**A crystal with the wanted transverse speed of sound among crystals that contain rubidium**

Question: which of 11 crystals that contain rubidium has a transverse speed of sound of 2.25 km/s, within 0.08 km/s? The transverse speed of sound is calculated for one candidate at a time, with LDA in CP2K 2026.2.

Candidates with their known mean atomic mass:

```
candidate           structure  mean atomic mass (u)
RbKTe            half-Heusler                  84.1
RbSnAs                 P6_3mc                  93.0
RbKSn2O3                 R-3m                  58.6
RbCdBr3      cubic perovskite                  87.5
Rb2BiAsO6               Fm-3m                  55.1
Rb2Ca2SbAs               P4mm                  74.6
CsRbAgSbCl6             F-43m                  66.1
RbAsO3       cubic perovskite                  41.7
Rb2Te            antifluorite                  99.5
RbBiO3       cubic perovskite                  68.5
RbKAlAgF6               F-43m                  37.3
```

Among crystals that contain rubidium, a higher mean atomic mass mostly goes with a lower transverse speed of sound, according to earlier results. The choice follows this.

1. Starting with RbCdBr3, the transverse speed of sound comes out at 1.75 km/s.
2. The result lies below the target. The next candidate therefore has a lower mean atomic mass: Rb2Ca2SbAs, at 74.6 u, which gives 1.80 km/s.
3. The result is below target. Next comes CsRbAgSbCl6, whose mean atomic mass is lower at 66.1 u, and it gives 1.81 km/s.
4. To bring the value up, RbKSn2O3 is chosen (mean atomic mass 58.6 u, lower). Result: 2.20 km/s.

This crystal fits the target, and the search ends after four runs.